The question is at what biaxial strain in the (001) plane the density of TaW5N6 (Pm) equals 15.795 g/cm³, give or take 0.020 g/cm³. Each run is a PBE calculation in VASP. Only a fixed set of settings can be run here: -0.8, 0, +0.8 and +1.6 %.

The first run, at 0 %, gives 15.653 g/cm³. So far the result is too low. We know that stretching a crystal usually lowers its density. That points to -0.8 %, which gives 15.785 g/cm³. Good enough. The search is finished.